## Screening crystals that contain copper by maximum zone-centre phonon frequency without LO shift

Target: a maximum zone-centre phonon frequency without LO shift of 186.9 cm⁻¹, within 6.0 cm⁻¹. Candidates: 11 crystals that contain copper. Each is calculated in turn with PET-OMat-S in UPET 0.3.1. For every candidate the mean atomic mass is known in advance:

```
candidate	structure	mean atomic mass (u)
Ga2CoCu	Pmn2_1	65
Cu3Ir	Cmmm	96
Cu5W	P6_322	84
Cu2AgAuSn2	I4mm	112
NiCuAgSn	Pmm2	87
Cu2NCl	C2	44
TiCu	WC type	56
Cu3Au2	C2/m	117
Cu2SbBr	R-3m	82
Al4CoCu3	P3m1	45
In4NiCu7	P-3m1	80
```

Earlier results for crystals that contain copper suggest that a higher mean atomic mass usually comes with a lower maximum zone-centre phonon frequency without LO shift. The search uses this.

The search starts with Cu2SbBr, which gives 165.2 cm⁻¹. Since the value is too low, Ga2CoCu is tried next for its lower mean atomic mass of 65 u. It gives 253.4 cm⁻¹. A linear estimate from the last two results gives a mean atomic mass of about 78 u. The closest remaining candidate is In4NiCu7, with 80 u. It gives 190.2 cm⁻¹. This is the crystal that was looked for, so the search ends.